Question: at which pressure does the minimum direct gap of PbTiO3 (cubic perovskite) reach 1.575 eV, within 0.004 eV? We answer it with calculations using LDA in FLEUR MaX-R8.1. The crystal structures were relaxed beforehand with r2SCAN, a different method from the one used here. The available settings are 0, 4, 8 and 12 GPa. There are no runs at any other setting.

The first run is at 4 GPa and gives 1.546 eV. Too low, and one run alone gives no direction. At 12 GPa the result is 1.485 eV.

Draw a straight line through the last two points: it hits the target near 0.2 GPa. We take 0 GPa, the closest setting, and get 1.575 eV. That meets the target of 1.575 eV within the tolerance, which ends the search.

All runs so far, in the sequence in which they were made, are collected below.

| pressure (GPa) | minimum direct gap (eV) |
|---|---|
| 4 | 1.546 |
| 12 | 1.485 |
| 0 | 1.575 |